I search 9 crystals of space group R3 for a density of 4.05 g/cm³, allowing 0.20 g/cm³. One candidate at a time, I compute the density with PET-OMAD-S in UPET.

Known in advance is the mean atomic mass of each candidate, as follows.

\begin{tabular}{lr}
\hline
candidate & mean atomic mass (u) \\
\hline
Ag6BiPS6 & 77.1 \\
Ag6SbPS6 & 70.9 \\
Si13Sn & 34.6 \\
Ag6AsPS6 & 67.5 \\
Si5SnC6 & 27.6 \\
TiAg2WO6 & 54.3 \\
TiSi5C6 & 21.7 \\
Co3NiGe4 & 65.8 \\
Ru4Si3Sn & 75.9 \\
\hline
\end{tabular}

Among crystals of space group R3, a higher mean atomic mass has mostly gone with a higher density in earlier results, and this guides my choice.

I begin with TiAg2WO6 and get a density of 7.90 g/cm³. The result is above the target. Next I try TiSi5C6, whose mean atomic mass is lower (21.7 u), and obtain 3.34 g/cm³. A linear estimate from the last two results gives a mean atomic mass of about 26.8 u. The closest remaining candidate is Si5SnC6 (27.6 u), which yields 4.10 g/cm³. This crystal is the answer, and I need no further candidates.